**Matching the minimum direct gap of InS (C2/m) to a target value through the biaxial strain in the (001) plane**

Calculations with r2SCAN+rVV10 in the unnamed plane-wave code are used to find the biaxial strain in the (001) plane at which InS (C2/m) has a minimum direct gap of 2.049 eV, to within 0.010 eV. No settings other than -1, -0.5, 0, +0.5 and +1 % were considered in the runs.

Starting at 0 %, a value of 1.942 eV is obtained. With the value too low and only one run available, the direction is unknown. A second run is therefore made at +1 %, giving 1.805 eV. A linear estimate from the last two runs places the target at about -0.78 %, so the nearest available setting, -1 %, is used. It gives 2.056 eV. This is within the tolerance, and the search is ended.